Target: density of Al4AuPd (R-3m) at 6.66 g/cm³ ± 0.02 g/cm³. Variable: pressure. Method PBE, program VASP 6.6.1. Runs are available only at 0, 2.5, 5, 7.5 and 10 GPa.

The first calculation, at 2.5 GPa, gives 6.45 g/cm³.

7.5 GPa was chosen next because pressure raises the density and the value so far is too low. It gives 6.71 g/cm³.

Bracketed by 2.5 GPa and 7.5 GPa. Run at 5 GPa, in between: 6.59 g/cm³.

Search ends without a match. The target, 6.66 g/cm³, falls between the results for the adjacent settings 5 GPa and 7.5 GPa, and both miss the tolerance. 7.5 GPa comes closest with 6.71 g/cm³. A straight line between them crosses the target near 6.5 GPa.

All runs described above, in the order they were made:

| pressure (GPa) | density (g/cm³) |
|---|---|
| 2.5 | 6.45 |
| 7.5 | 6.71 |
| 5 | 6.59 |